For Zn2Cd2HgS5 (Cm), the share of S replaced by Se is sought at which the lattice parameter b comes to 4.13 Å within 0.01 Å. The runs use Stillinger-Weber in LAMMPS 22 Jul 2025. Calculations are available only at the following settings: 0, 20, 60 and 80 %.

Starting at 60 %, the value comes out as 4.11 Å. A second run is needed to find the direction, since the value is too low. At 20 % it gives 4.05 Å. Drawing a straight line through the last two results puts the target near 73 %. At 80 %, the nearest setting, the value is 4.14 Å. The target of 4.13 Å is thus met within the tolerance, and the search stops here.